We require a crystal, from 8 crystals of space group R3m, whose shear modulus is 40.2 GPa (tolerance 0.8 GPa). Each candidate is calculated in turn with GPAW at the r2SCAN level. Previous calculations provide the volume per atom for each candidate, as follows.

```
candidate	volume per atom (Å³)
Cd2SeS	26.98
Hg2SeS	28.04
NbAu3Te3Se	30.24
ZnAlAsS	21.24
Li3NbTe3Se	35.11
NbCu3Te3Se	25.59
NbAg3Te3Se	32.14
ZnAlSbSe	26.14
```

The selection draws on earlier results for crystals of space group R3m, in which a larger volume per atom has mostly been accompanied by a lower shear modulus.

1. Li3NbTe3Se was calculated first and gives 4.7 GPa.
2. This is below the target, so a crystal with a smaller volume per atom was chosen next: ZnAlAsS, whose volume per atom is 21.24 Å³. It gives 40.4 GPa.

This crystal fits the target, and the search stops here.